Finding a crystal with the required surface energy among films that contain magnesium

Problem: which of the 8 films that contain magnesium has a surface energy of 0.34 J/m², to within 0.03 J/m²? The surface energy is calculated with PET-OMat-S in UPET 0.3.1, one candidate at a time.

The candidates and their mean nearest-neighbour distances, as found in earlier calculations, are given in the table.

```
candidate          crystal structure    film  mean nearest-neighbour distance (Å)
Mg3Cd2O5(010)                   Immm   6.7 Å                                2.175
KMgSb(100)                    P4/nmm   4.8 Å                                3.017
MgIn(101)                     P4/mmm  13.1 Å                                3.148
LiMg(110)                  CsCl type   9.7 Å                                2.949
LiMgAs(110)             half-Heusler   4.4 Å                                2.594
MgSb2O6(100)                P4_2/mnm   7.0 Å                                1.974
CaMgSi2Ge2(11-20)                R3m   7.7 Å                                2.572
MgGaInO4(11-20)                  R3m   6.7 Å                                1.969
```

Earlier results for films that contain magnesium show that those with a larger mean nearest-neighbour distance mostly have a lower surface energy. This guides the choice. First, LiMgAs(110): 0.58 J/m². The result is too high, so a crystal with a larger mean nearest-neighbour distance comes next: KMgSb(100), with a mean nearest-neighbour distance of 3.017 Å. It gives 0.34 J/m². That is close enough to the target, so this crystal is the answer.